**SiGe (zinc blende): mean nearest-neighbour distance as a function of share of Ge replaced by C**

The question addressed was at what share of Ge replaced by C the mean nearest-neighbour distance of SiGe (zinc blende) would be 1.8756 Å, with a tolerance of 0.0300 Å. It was answered by a series of PET-OMat-S calculations in UPET. No settings other than 0, 25, 50, 75 and 100 % could be used for the runs.

The search began at 0 %, where the result was 2.4250 Å. Because the opening run sat at an extreme of the range and its result exceeded the target, the search continued from the one side left open. Setting 25 % was tried next and yielded 2.1586 Å. A straight line through the last two results reached the target at about 52 %. The nearest available setting was 50 %, which gave 2.0820 Å. The change was in the right direction but insufficient, so the setting was moved on to 75 %, which gave 2.0048 Å. Although the previous step moved towards the target, it fell short, and a run at 100 % followed. The result was 1.8949 Å. As this was within the tolerance, the search stopped at that point.

All runs from the preceding account are collected in the table below, in chronological order.

<table>
<tr><th>share replaced (%)</th><th>mean nearest-neighbour distance (Å)</th></tr>
<tr><td>0</td><td>2.4250</td></tr>
<tr><td>25</td><td>2.1586</td></tr>
<tr><td>50</td><td>2.0820</td></tr>
<tr><td>75</td><td>2.0048</td></tr>
<tr><td>100</td><td>1.8949</td></tr>
</table>